Which of these 15 crystals of four elements has a transverse speed of sound of 4.20 km/s, within 0.10 km/s? We find out by calculating transverse speed of sound for one candidate after another with PBEsol in the unnamed code. We already have the mean atomic mass for every candidate, listed below.

```
candidate    structure  mean atomic mass (u)
ZrTiNb2N4        I-4m2                 47.62
Ta2Nb2CN          P3m1                 95.62
WMoSi2Ge2       P4/mmm                 80.20
HfTiCN            P4mm                 63.09
SrCaSn2O6       P4/mmm                 46.11
WMoSiGe3            Cm                 87.63
Ti2VWSi4          Pmm2                 55.36
Cs4CdAsP           R3m                107.14
Zn4BeTe2Se3       Imm2                 76.26
TiMnRhGe         F-43m                 69.59
Mg2ZnHgTe4       I-42m                103.12
MgTiGeO5          Amm2                 28.10
AlGaCO            P3m1                 31.18
WMoSiN            Pmm2                 80.47
TiAlCuRh         F-43m                 60.33
```

Looking at earlier results for crystals of four elements, we see that a higher mean atomic mass usually comes with a lower transverse speed of sound. That tells us where to look.

1. We begin with Mg2ZnHgTe4 and get a transverse speed of sound of 1.64 km/s.
2. Too low. Next is SrCaSn2O6, whose mean atomic mass is lower at 46.11 u, and it gives 3.91 km/s.
3. From a straight line through the last two results, the target sits at about 38.83 u in mean atomic mass. Nearest of the remaining candidates is AlGaCO (31.18 u), which gives 3.63 km/s.
4. So AlGaCO took us further from the target, even though mean atomic mass said otherwise. Mean atomic mass is only a rough guide, and the search continues. Since the result is below the target, we pick MgTiGeO5 with its lower mean atomic mass of 28.10 u. That gives 4.22 km/s.

That matches the target of 4.20 km/s within the tolerance, so this crystal is the one we wanted.